## Finding the biaxial strain in the (110) plane that gives BaB6 (Pm-3m) the mean nearest-neighbour distance we want

At which biaxial strain in the (110) plane does BaB6 (Pm-3m) reach a mean nearest-neighbour distance of 1.90 Å, within 0.01 Å? I worked this out with PBEsol calculations in Quantum ESPRESSO. For the setting itself, the options are limited to -3.6, -2.4, -1.2 and 0 %.

I started at 0 %, which gave 1.93 Å. With the current value too high, and given that stretching a crystal usually moves its atoms apart, the sensible next step was -2.4 %. It produced 1.90 Å. This lands close enough to the target of 1.90 Å, and the search ended after two runs.